# Choosing the biaxial strain in the (001) plane for a wanted volume per atom of Al2Cu (I4/mcm)

Aim: find the biaxial strain in the (001) plane at which Al2Cu (I4/mcm) has a volume per atom of 14.32 Å³, within 0.03 Å³, using PBEsol+D3(BJ) in GPAW 26.7.0. Calculations can be done at 0, +0.8, +1.6 and +2.4 % and at no other settings.

A first run at 0 % yields 13.99 Å³. Because stretching a crystal usually gives it more volume, a value that is too low points to +1.6 % as the next setting. It gives 14.33 Å³.

This meets the target of 14.32 Å³ within tolerance, and no further runs are needed. Exactly 14.32 Å³ would lie at about +1.553 %, interpolated between runs.